## A target density of states near the Fermi level among crystals that contain nickel

I have 12 crystals that contain nickel to choose from and want one with a density of states near the Fermi level of 0.567 states/eV per atom, within 0.030 states/eV per atom. The density of states near the Fermi level is calculated with r2SCAN in Quantum ESPRESSO, candidate by candidate. Before these calculations, I relaxed the crystal structures with PBEsol.

The table below gives the mean atomic mass of each candidate, which is known in advance.

```json
[
  {"candidate": "Ni2Pt", "structure": "P-3m1", "mean atomic mass (u)": 104.16},
  {"candidate": "YNiO3", "structure": "R-3c", "mean atomic mass (u)": 39.12},
  {"candidate": "FeCoNiPt", "structure": "Pmmm", "mean atomic mass (u)": 92.14},
  {"candidate": "NiSi", "structure": "CsCl type", "mean atomic mass (u)": 43.39},
  {"candidate": "Ni3Pd2RuSi3", "structure": "Amm2", "mean atomic mass (u)": 63.80},
  {"candidate": "FeNi", "structure": "CsCl type", "mean atomic mass (u)": 57.27},
  {"candidate": "Co2NiPt", "structure": "P4/mmm", "mean atomic mass (u)": 92.91},
  {"candidate": "AlNi", "structure": "CsCl type", "mean atomic mass (u)": 42.84},
  {"candidate": "NiRu5", "structure": "P-6m2", "mean atomic mass (u)": 94.01},
  {"candidate": "FeNiPdPt", "structure": "Pmmm", "mean atomic mass (u)": 104.01},
  {"candidate": "Ti3NiSi4", "structure": "Pm", "mean atomic mass (u)": 39.33},
  {"candidate": "Ni3Pt2RuSi3", "structure": "Amm2", "mean atomic mass (u)": 83.51}
]
```

Among crystals that contain nickel, a higher mean atomic mass mostly goes with a higher density of states near the Fermi level, as earlier results show. This tells me which candidate to try. First I calculate Ti3NiSi4, which gives 0.439 states/eV per atom. To bring the value up, I go to a crystal with a higher mean atomic mass: NiSi (43.39 u). It gives 0.280 states/eV per atom. The result for NiSi moved away from the target, against the rule of thumb, so the mean atomic mass is not all that counts. I carry on with the search. Since the value is too low, I choose a crystal with a higher mean atomic mass, namely Ni3Pd2RuSi3 at 63.80 u. Its result is 0.427 states/eV per atom. The linear estimate from the last two results is a mean atomic mass of about 83.24 u. Among the remaining crystals, Ni3Pt2RuSi3 with 83.51 u is nearest, and its result is 0.421 states/eV per atom. With Ni3Pt2RuSi3 the value moved the wrong way, which shows that the mean atomic mass is not the only thing that matters. The search goes on. Since the value is too low, I choose a crystal with a higher mean atomic mass, namely Co2NiPt at 92.91 u. Its result is 0.778 states/eV per atom. A straight line through the last two results puts the target at a mean atomic mass of about 87.35 u. Of the crystals left, FeCoNiPt comes nearest, with 92.14 u, and it gives 0.573 states/eV per atom. So this is the crystal the search was after, and I stop here.